We look for the biaxial strain in its plane that brings the mean nearest-neighbour distance of MgSn3O4 (single layer) to 2.091 Å, within 0.001 Å, using PBEsol calculations in Quantum ESPRESSO. Only the settings -0.75, 0, +0.75 and +1.5 % are available for runs.

At +1.5 % the first run gives 2.113 Å. The result so far is too high. As stretching a crystal usually moves its atoms apart, the search moves to +0.75 %, which yields 2.106 Å.

A linear estimate from the last two runs gives about -0.86 %. The next run uses the nearest setting, -0.75 %, and gives 2.091 Å. The target 2.091 Å is met within the tolerance, and the search ends.

Summary of all runs, in chronological order:

```
strain (%)	mean nearest-neighbour distance (Å)
1.5	2.113
0.75	2.106
-0.75	2.091
```